Using VASP with PBEsol, I determine at which biaxial strain in the (110) plane the volume per atom of SnO2 (rutile) is 12.50 Å³, to within 0.02 Å³. I can run the calculations only at the following settings: -0.75, 0, +0.75 and +1.5 %.

I begin with a run at +0.75 % and obtain 12.36 Å³. The result so far is too low. Since stretching a crystal usually gives it more volume, I move to +1.5 %, which gives 12.51 Å³. With this the target is met, and I close the search after two runs. An interpolation between the runs puts exactly 12.50 Å³ at roughly +1.450 %.